# Finding the biaxial strain in the (11-20) plane that gives CoCuSbP (P3m1) a chosen density

Calculations with PBE in VASP are used to find at which biaxial strain in the (11-20) plane the density of CoCuSbP (P3m1) equals 7.136 g/cm³, within 0.010 g/cm³. Calculations are available only at -1, 0, +1 and +2 %.

Starting at -1 %, the result is 7.208 g/cm³. The value found up to this point is too high. Stretching a crystal usually lowers its density, so the search moves to 0 %, where the result is 7.139 g/cm³. Since the value is now within the tolerance, no further runs are needed. The search took two runs in all.